Picking a candidate from crystals of space group P4/mmm by longitudinal speed of sound

Which of these 10 crystals of space group P4/mmm has a longitudinal speed of sound of 2.91 km/s, to within 0.20 km/s? We find out by calculating candidates one after another with SevenNet-l3i5 in SevenNet. The volume per atom for each candidate is already known from earlier calculations:

```
candidate   volume per atom (Å³)
MnCrS2                     16.15
Ca2ZrTiO6                  13.09
RbKNb2O6                   13.55
MnFeCo6                    10.73
Ba3HfSn2O9                 14.74
Ag2ClF                     19.08
InAgO                      17.37
KLaHf2O6                   14.03
Al4NiCu                    15.86
Sr2ZrNbO6                  14.22
```

Earlier work on crystals of space group P4/mmm gives a useful rule of thumb: larger volume per atom, mostly lower longitudinal speed of sound. That is what steers the next pick. For the first candidate, KLaHf2O6, the longitudinal speed of sound is 6.16 km/s. Too high. Next is InAgO, whose volume per atom is larger at 17.37 Å³, and it gives 2.92 km/s. This is the crystal we were looking for, so the search stops after two runs.